Goal: the biaxial strain in the (001) plane that brings the maximum zone-centre phonon frequency without LO shift of ZnPt (P4/mmm) to 200.2 cm⁻¹, within 0.5 cm⁻¹. Each run is a calculation with PBE in VASP. The calculations can be set up at -3.6, -2.4, -1.2 and 0 %, and at no other settings.

First run: at 0 %, the value is 190.4 cm⁻¹. The starting point was the extreme setting, and the value it produced was too low. Because no setting lies further out, the remaining candidates are all on one side. Running −2.4 % gives 197.5 cm⁻¹. Linearly, the last two runs point to about −3.3 %. The run at −3.6 %, as close as the settings allow, gives 200.5 cm⁻¹. This meets the target of 200.2 cm⁻¹ within the tolerance, which ends the search.